This example searches 15 crystals that contain lead for a Young's modulus of 52 GPa, within 7 GPa. Using SevenNet 0.13.0 with SevenNet-0, we calculate the candidates one by one. We begin with what is already known. Earlier calculations provide the mean nearest-neighbour distance for every candidate, and these values are collected here.

| candidate | mean nearest-neighbour distance (Å) |
|---|---|
| Si3Sn6Pb (Cm) | 2.615 |
| Ba4PbO5 (I4/mmm) | 2.686 |
| BaHfSnPbO6 (P4/mmm) | 2.249 |
| FePdSn2Pb2 (C2) | 2.850 |
| ZrPbN2 (R-3m) | 2.389 |
| BaGe2PbO6 (P4/mmm) | 2.120 |
| Pb3Se2S (P-3m1) | 3.063 |
| SrNb2PbO6 (P4/mmm) | 2.203 |
| MgPbSe2 (R-3m) | 2.873 |
| Mg2Pb (antifluorite) | 2.998 |
| Fe2SnPbO6 (P4/mmm) | 2.094 |
| AlAu2PbO4 (P-3m1) | 2.073 |
| Pb4SeS3 (Pm-3m) | 3.031 |
| CaZr2PbO6 (Amm2) | 2.128 |
| Sr2ZrPbO6 (C2/m) | 2.204 |

For crystals that contain lead, a larger mean nearest-neighbour distance has mostly gone together with a lower Young's modulus in earlier results. We use this to decide which candidate to try.

First we calculate AlAu2PbO4 and obtain 78 GPa.

Too high. BaHfSnPbO6, with a larger mean nearest-neighbour distance of 2.249 Å, comes next. It yields 209 GPa.

Here the result for BaHfSnPbO6 went the wrong way, against what the rule of thumb suggests. The mean nearest-neighbour distance is therefore not all that counts. We continue with the search. With the result above the target, Pb3Se2S is calculated next, as its mean nearest-neighbour distance of 3.063 Å is larger. This yields 52 GPa.

This crystal therefore meets the target, and the search stops after three runs.